# Which biaxial strain in the (001) plane gives NaCl (rock salt) the volume per atom we want?

I want the volume per atom of NaCl (rock salt) to come to 22.461 Å³, within 0.050 Å³, and I search for the biaxial strain in the (001) plane that achieves this with r2SCAN calculations in GPAW. Keep in mind that the calculations cover just -1.5, -0.75, 0, +0.75 and +1.5 %. Values in between were not computed.

At 0 %, the first result is 21.947 Å³. The value so far is too low. Since stretching a crystal usually gives it more volume, I know which side to search on, and I try +0.75 % next. It gives 22.217 Å³. A straight line through the last two runs reaches the target at about +1.43 %. The nearest setting available is +1.5 %, and it gives 22.488 Å³. That is within the tolerance, which ends the search.